## Finding the biaxial strain in the (0001) plane that gives InAg4 (P-6m2) a target mean nearest-neighbour distance

The question here is at which biaxial strain in the (0001) plane the mean nearest-neighbour distance of InAg4 (P-6m2) reaches 2.8614 Å, within 0.0008 Å. We answer it with PBEsol calculations in the unnamed code. You can choose from 0, +1.2, +2.4 and +3.6 %. Other settings cannot be run.

Running at 0 % first, we obtain 2.8763 Å.

With the first run at the end of the range already too high, every remaining candidate lies on one side. The workflow picks +2.4 % and obtains 2.8660 Å.

Drawing a straight line through the last two points puts the target near +3.5 %. We run at +3.6 %, the closest setting we can use, and get 2.8609 Å.

This meets the target within the tolerance. The search took three runs in total.